**A crystal with the wanted minimum direct gap among crystals that contain nitrogen**

Target: a minimum direct gap of 2.308 eV, within 0.070 eV, among 14 crystals that contain nitrogen. Each candidate is calculated separately with PBE+D3(BJ) in VASP 6.6.1. Here is the formation energy for each candidate, taken from earlier calculations.

\begin{tabular}{lr}
\hline
candidate & formation energy (eV/atom) \\
\hline
AlB5Sb3N3 (C2) & 0.180 \\
Ga3AlN4 (P-6m2) & -0.319 \\
Ga3Se3N (P-62m) & -0.175 \\
B4AsN3 (P-6m2) & 0.232 \\
HfNCl (Pmmn) & -1.957 \\
GaB3AsN3 (Cm) & -0.182 \\
AlB2N3 (Cm) & -0.913 \\
AlB7N8 (Amm2) & -1.105 \\
Al2InBN4 (Cm) & -0.495 \\
ZrHfN2Cl2 (R3m) & -1.970 \\
LiBiNF (R3m) & -1.028 \\
ScB7N8 (Cm) & -1.117 \\
AsPI4N2 (Cm) & -0.081 \\
HfIN (R-3m) & -1.646 \\
\hline
\end{tabular}

The choice leans on earlier results for crystals that contain nitrogen, where a higher formation energy has mostly meant a smaller minimum direct gap.

Candidate 1 is HfIN, with a minimum direct gap of 2.197 eV. Too low. Going to a lower formation energy, I picked HfNCl (−1.957 eV/atom), which gives 2.171 eV. With HfNCl, the result moved off target despite its formation energy. The search goes on. Because the result is too low, we choose ZrHfN2Cl2 next, whose formation energy of −1.970 eV/atom is lower. Its value is 2.289 eV. This result fits, so this crystal is the answer and the search ends.